**Finding a crystal with a chosen Debye temperature among crystals that contain aluminium**

Our question: which of 10 crystals that contain aluminium has a Debye temperature of 274.1 K, within 10.0 K? We calculate the Debye temperature for one candidate at a time, with PET-OMat-S in UPET 0.3.1. The mean atomic mass needs no new calculation. Here are the known values for all candidates.

```
candidate           mean atomic mass (u)
ScAlIn2N4 (Fmmm)                      45
ZrHfAl4C5 (R3m)                       40
AlGaInAs3 (Pm)                        73
HfNbAlN3 (P3m1)                       57
AlSb (zinc blende)                    74
K4Na2Al2As3P (Cm)                     43
Al3GaFe2 (C2)                         44
AlInP2 (R3m)                          51
LaNdAl2Si2 (Imm2)                     66
Y3Sc2Al2N7 (R3m)                      36
```

Among crystals that contain aluminium, a higher mean atomic mass mostly goes with a lower Debye temperature. This guides our choice.

1. Our first calculation is for ScAlIn2N4. It gives 597.7 K.
2. Above the target, so the next candidate should have a higher mean atomic mass. AlGaInAs3, at 73 u, gives 296.1 K.
3. Since the value exceeds the target, the next candidate should have a higher mean atomic mass. This is AlSb, at 74 u, which yields 279.1 K.

We have found the crystal we were looking for. The search is over.